Selection of crystals of three elements by density

Among 8 crystals of three elements, one is sought whose density equals 7.1 g/cm³ to within 0.3 g/cm³. Candidates are calculated in turn with optB88-vdW, using SIESTA 5.4.2. As a guide, the table below gives the mean atomic mass, which is known for every candidate:

```json
[
  {"candidate": "Na4Br3Cl (Pm-3m)", "mean atomic mass (u)": 45.89},
  {"candidate": "PdPtGe2 (Pmc2_1)", "mean atomic mass (u)": 111.69},
  {"candidate": "Al2PtIr (Heusler)", "mean atomic mass (u)": 110.32},
  {"candidate": "V6CoNi (Pm-3)", "mean atomic mass (u)": 52.91},
  {"candidate": "ZrTiN2 (P4/mmm)", "mean atomic mass (u)": 41.78},
  {"candidate": "LiGaO2 (P4_12_12)", "mean atomic mass (u)": 27.17},
  {"candidate": "ScRhTe (half-Heusler)", "mean atomic mass (u)": 91.82},
  {"candidate": "Ni2CuSn (Heusler)", "mean atomic mass (u)": 74.91}
]
```

The selection is guided by a trend found earlier for crystals of three elements: those with a higher mean atomic mass tend to have a higher density.

The first candidate is Na4Br3Cl, for which the density comes out as 3.0 g/cm³. Being too low, this result points to a crystal with a higher mean atomic mass. The choice falls on Ni2CuSn (74.91 u), which yields 9.2 g/cm³. The value lies above the target. The search therefore turns to V6CoNi, whose mean atomic mass of 52.91 u is lower, and obtains 7.0 g/cm³. The search thus ends with this crystal, whose value matches the target of 7.1 g/cm³ within the tolerance.